The question is at which share of As replaced by Sb the lattice parameter c of Ga5InAs3P3 (Pm) reaches 10.1506 Å, within 0.0200 Å. Calculations with PET-OMat-S in UPET 0.3.1 answer it. No runs can be made at settings other than 0, 33.3, 66.7 and 100 %.

The first run is made at 0 %. It gives 9.8820 Å. The first run used a setting at one end of the range. Its result was too low. Only settings on one side now remain. The next run uses 33.3 %. It gives 10.0002 Å. A linear estimate from the last two runs gives about 76 %. The closest setting available is 66.7 %. The run there gives 10.1379 Å. This lies within the tolerance. The search ends after three runs.